The aim is to find which of 12 crystals of three elements has a band gap of 3.970 eV, to within 0.100 eV. The band gap is calculated with AM05 in SIESTA 5.4.2, one candidate at a time. The following table lists the mean nearest-neighbour distance of the candidates, drawn from calculations carried out earlier.

| candidate | mean nearest-neighbour distance (Å) |
|---|---|
| K2PtH6 (Fm-3m) | 1.928 |
| NaBiTe2 (I4_1/amd) | 3.133 |
| TaInO4 (P2/c) | 1.967 |
| VGaGe (Fdd2) | 2.550 |
| LiTaO3 (R3c) | 1.945 |
| KNbO3 (R3m) | 2.078 |
| Cd4SiS6 (Cc) | 2.352 |
| GaInN2 (C2/m) | 2.183 |
| In4Sb3P (P-43m) | 2.706 |
| TaMoC2 (P4/mmm) | 2.193 |
| Mg3ZnS4 (P4/mmm) | 2.558 |
| TiSF2 (P4/mmm) | 2.040 |

For crystals of three elements, previous results indicate that the mean nearest-neighbour distance and the band gap tend to move in opposite directions, a larger mean nearest-neighbour distance mostly accompanying a smaller band gap. The next candidate is chosen with this in mind.

The search starts with Cd4SiS6, which gives 1.546 eV. The value is too low. A crystal with a smaller mean nearest-neighbour distance is taken next, K2PtH6 (1.928 Å), and gives 4.037 eV. The crystal sought has therefore been found, after two runs.